## Searching crystals that contain molybdenum for a wanted maximum zone-centre phonon frequency without LO shift

Which of 9 crystals that contain molybdenum has a maximum zone-centre phonon frequency without LO shift of 954 cm⁻¹, within 20 cm⁻¹? We calculate the maximum zone-centre phonon frequency without LO shift with PET-OMat-S in UPET 0.3.1, one candidate at a time.

Here are the values of mean nearest-neighbour distance for the candidates, known from earlier calculations.

```
candidate         mean nearest-neighbour distance (Å)
W2MoSi6 (I4/mmm)                               2.6072
Ta2Co9Mo (R-3m)                                2.4917
CrMoN2 (P4/mmm)                                2.0936
Ti2CuMo (P4/mmm)                               2.7000
MnAlMo (I4mm)                                  2.5269
TiMoN2 (P-6m2)                                 2.1546
WMoO6 (P4mm)                                   1.8427
Ba3MoO6 (C2/m)                                 2.1694
GaMo4Se4S4 (Cm)                                2.3859
```

When choosing among crystals that contain molybdenum, it helps that a larger mean nearest-neighbour distance has mostly gone with a lower maximum zone-centre phonon frequency without LO shift in earlier results for such crystals. We let this guide the search.

The first candidate is Ta2Co9Mo, and its maximum zone-centre phonon frequency without LO shift comes out at 286 cm⁻¹. We are too low, which points to a crystal with a smaller mean nearest-neighbour distance. With 1.8427 Å, WMoO6 fits, and it gives 964 cm⁻¹. This is the crystal that meets the target, found after two runs.